We sought the crystal among 13 crystals that contain tin whose maximum zone-centre phonon frequency without LO shift is 165 cm⁻¹, within 30 cm⁻¹. The maximum zone-centre phonon frequency without LO shift was calculated for one candidate at a time with MACE-MPA-0 in MACE 0.3.16. The following table reports, for each candidate, the bulk modulus obtained in earlier calculations.

```
candidate,bulk modulus (GPa)
SnPbB2O6 (R-3),109
ZrSnTe (P4/nmm),87
GaIn10Sn (C2),34
AlCoRuSn (P4mm),173
MgSnN2 (R3m),129
CoNi3Cu2Sn6 (P-3m1),94
RuSnPb2O6 (C2/m),136
NiCuSn2 (P3m1),86
Ni3Sn2IN (R3m),56
Ni6Cu2AuSn3 (P-3m1),153
HfTiSiSnO8 (Pmmm),211
Si5Sn2C (Cmm2),66
Zr2TiSnTe8 (P2/m),11
```

Among crystals that contain tin, a higher bulk modulus mostly goes with a higher maximum zone-centre phonon frequency without LO shift, according to earlier results. We use this to guide the search. For the first candidate, RuSnPb2O6, the maximum zone-centre phonon frequency without LO shift came out as 602 cm⁻¹. Since the value was above the target, we chose a crystal with a lower bulk modulus. The choice was Ni3Sn2IN, at 56 GPa, which gave 478 cm⁻¹. With the result above the target, we turned to Zr2TiSnTe8, whose bulk modulus of 11 GPa is lower. It yielded 193 cm⁻¹. It is therefore the crystal that was looked for. The search required three runs.